For TiWO4 (Cmmm) we are looking for the biaxial strain in the (001) plane that gives a volume per atom of 11.05 Å³, with a tolerance of 0.02 Å³. The calculations use revPBE in SIESTA. Keep in mind that runs are possible only at -1.5, -0.75, 0, +0.75 and +1.5 %, and at no other setting.

Starting at +0.75 %, we get 11.33 Å³. The value so far is too high. We know that stretching a crystal usually gives it more volume, so the next setting should be on the side this points to. That is 0 %, and it gives 11.24 Å³.

The linear estimate from the last two runs is about -1.58 %. We take -1.5 %, the nearest setting we have, which gives 11.06 Å³. This is close enough to 11.05 Å³, and we can stop after three runs.

Every run mentioned so far appears in the table below, earliest first.

| strain (%) | volume per atom (Å³) |
|---|---|
| 0.75 | 11.33 |
| 0 | 11.24 |
| -1.5 | 11.06 |